## Minimum direct gap among crystals of space group C2/m that contain oxygen

Search among 11 crystals of space group C2/m that contain oxygen for a minimum direct gap of 3.871 eV, within 0.100 eV. Each minimum direct gap is calculated separately, with LDA in the unnamed plane-wave code.

We start from known values. Earlier calculations give the following formation energy for the candidates:

```
candidate   formation energy (eV/atom)
HfSiGe2O8                       -2.663
TiO2                            -3.402
Li2TaNbO6                       -2.881
MgZn3O4                         -1.944
LaYO3                           -3.792
Li2TaVO6                        -2.716
CaZn3O4                         -1.992
Zn3CdO4                         -1.448
Sr2HfSnO6                       -3.160
Ga3InCu4O8                      -1.495
HfCd2SnO6                       -2.230
```

Among crystals of space group C2/m that contain oxygen, earlier results link the two properties. When the formation energy is higher, the minimum direct gap is mostly smaller. The choice follows this.

The first candidate is Ga3InCu4O8. Its minimum direct gap comes out at 0.974 eV.

Too low. Next comes a crystal with a lower formation energy, TiO2 (-3.402 eV/atom). Result: 3.031 eV.

Since the result is too low, the next candidate has a lower formation energy. This is LaYO3, with -3.792 eV/atom. Its result: 3.916 eV.

That is close enough to 3.871 eV. This crystal is the answer.